The search seeks, among 14 crystals that contain tin, one with a density of 6.08 g/cm³ to within 0.20 g/cm³, calculating each candidate in turn with SevenNet-l3i5 in SevenNet. Each candidate's mean atomic mass, known in advance, is given below.

```
candidate,structure,mean atomic mass (u)
ZrHfSn2O6,P4/mmm,60.31
NaLaSn2O6,Fm-3m,49.53
Sr2TiSnO6,I4/m,43.78
MgCd3Sn2O8,Pm,51.92
VGeSn,Fdd2,80.76
Mg4SiGeSn2N8,P1,34.21
Si3Ge11Sn2,Pm,70.04
Ge2SnO6,C2,40.00
Nb6InSn,Pm-3,98.87
BaTiSnPbO6,Ama2,60.71
CuAuPtSn,F-43m,143.58
Ca2ZrSnO6,P4/mmm,38.61
MgNi2Sn,Heusler,65.10
ZrTi2SnO8,I-4,36.14
```

For crystals that contain tin, earlier results indicate that the density mostly rises with the mean atomic mass: a higher mean atomic mass usually means a higher density. This informs the selection.

1. Starting with Ca2ZrSnO6, the result is 4.61 g/cm³.
2. To raise the result, ZrHfSn2O6, with a higher mean atomic mass of 60.31 u, is calculated next: 6.90 g/cm³.
3. A straight line through the last two results puts the target at a mean atomic mass of about 52.54 u. Of those left, MgCd3Sn2O8 comes nearest (51.92 u) and gives 6.76 g/cm³.
4. The value is too high. Sr2TiSnO6 is calculated next, because its mean atomic mass of 43.78 u is lower. The result is 5.60 g/cm³.
5. The last two results, joined by a straight line, point to a mean atomic mass near 47.15 u. Among those left, NaLaSn2O6 at 49.53 u is closest, and it gives 6.09 g/cm³.

NaLaSn2O6 meets the target of 6.08 g/cm³ with 6.09 g/cm³, after five runs.